Search over biaxial strain in the (010) plane for a target in-plane stress in FeCoNiPt (Pmmm)

For FeCoNiPt (Pmmm), the biaxial strain in the (010) plane was sought at which the in-plane stress equalled -2.062 GPa to within 0.400 GPa. All runs used PET-OMat-S in UPET 0.3.1. Only the settings -1.6, -0.8, +0.8 and +1.6 % were available for runs.

At +1.6 %, the initial run yielded 3.255 GPa. The last result was too high. The next setting, +0.8 %, was chosen on the side indicated by the fact that more stretching needs more tensile stress. It gave 1.710 GPa. By linear estimate from the two latest runs, the target lay near -1.15 %. The next run used -0.8 % and gave -1.905 GPa. The tolerance was met, and the search ended here.